This section determines the biaxial strain in the (110) plane at which the Fermi velocity of W (bcc) reaches 7.96 ×10⁵ m/s, within 0.02 ×10⁵ m/s, using PBE calculations in Quantum ESPRESSO. Calculations are available only at the settings -0.75, 0, +0.75 and +1.5 %.

Starting at -0.75 %, the calculation returns 8.12 ×10⁵ m/s.

The value from the first run, made at the end of the available range, is too high. The search accordingly moves to the settings that remain on one side, beginning with +0.75 %, which gives 7.92 ×10⁵ m/s.

As -0.75 % and +0.75 % give results on either side of the target, the next setting is 0 %. It yields 8.03 ×10⁵ m/s.

No setting in the available range achieves the target of 7.96 ×10⁵ m/s within the tolerance. The results for 0 % and +0.75 %, which are neighbours, lie on either side of it. The nearer of the two is +0.75 %, at 7.92 ×10⁵ m/s, and a straight line through both results crosses the target at approximately +0.48 %.

The runs are summarized below in the sequence in which they were made.

| strain (%) | mean Fermi velocity (×10⁵ m/s) |
|---|---|
| -0.75 | 8.12 |
| 0.75 | 7.92 |
| 0 | 8.03 |